I used PBE in Quantum ESPRESSO to find which of 10 crystals of three elements reaches an effective hole mass of 0.44 mₑ. The tolerance was 0.04 mₑ, and each run covered one candidate. I took structures that had already been relaxed with PBEsol.

Earlier calculations give the minimum direct gap of each candidate. Here they are:

| candidate | structure | minimum direct gap (eV) |
|---|---|---|
| Al3AsP2 | P3m1 | 2.39 |
| SrCaO2 | Pnma | 3.24 |
| Lu3InN4 | P4/mmm | 0.59 |
| Sc3In2N5 | R-3m | 1.85 |
| AlGaO3 | R-3c | 3.10 |
| La2PbS4 | I-42d | 2.27 |
| Zn3CdO4 | P-43m | 0.40 |
| Sr3PCl3 | Pm-3m | 1.58 |
| SiGeO4 | I4_1md | 3.09 |
| Y3TaO7 | C222_1 | 3.86 |

Earlier results for crystals of three elements show that those with a larger minimum direct gap mostly have a larger effective hole mass. I used that to choose among the candidates.

The first candidate is SrCaO2. Its effective hole mass comes out as 1.33 mₑ.

The result is above the target. I moved to a crystal with a smaller minimum direct gap, Sr3PCl3 with 1.58 eV. It comes out at 0.42 mₑ.

That matches the target of 0.44 mₑ. The search ends with this crystal, after two runs.